### Searching crystals that contain selenium for a wanted band gap

We have 9 crystals that contain selenium. We want one with a band gap of 1.888 eV, give or take 0.030 eV. Each candidate is calculated in turn with PBE+D3 in GPAW 26.7.0.

The formation energy of every candidate is known from earlier calculations. Here they are.

\begin{tabular}{lrr}
\hline
candidate & structure & formation energy (eV/atom) \\
\hline
CdSe & NiAs type & -0.487 \\
GeSeS & C2/m & -0.226 \\
In2SeS & P6\_3mc & -0.577 \\
Zn3CdTe2SeS & Cm & -0.550 \\
SnSeS & P3m1 & -0.419 \\
Zn4SeS3 & P-43m & -0.844 \\
Ga4Se3S & P3m1 & -0.634 \\
InSe & rock salt & -0.467 \\
GaInSeS & R3m & -0.612 \\
\hline
\end{tabular}

Earlier results on crystals that contain selenium help here. Where the formation energy is higher, the band gap is mostly smaller. The next candidate is chosen on this basis. We start with In2SeS. The result is 0.534 eV. The result is too low. Zn4SeS3 has a lower formation energy, namely -0.844 eV/atom. It comes out at 1.874 eV. This crystal is the one sought. The search took two runs.